The strain along [110] under uniaxial stress at which Si (diamond) attains a chosen uniaxial stress

For Si (diamond), we searched for the strain along [110] under uniaxial stress that brings the uniaxial stress to -2.80 GPa, allowing a deviation of 0.30 GPa, using PET-OMAD-S as implemented in UPET. Runs are available at -2, -1, +1 and +2 % and at no other settings.

Our first calculation was done at +2 %. It yields 2.37 GPa. The value so far is too high. Since more stretching needs more tensile stress, the next run moved to +1 %, which gave 1.21 GPa. The linear estimate based on the last two runs is about -2.5 %. Running at -2 %, the nearest setting on offer, gives -2.89 GPa. This is close enough to -2.80 GPa to satisfy the tolerance, and the search stops at this point.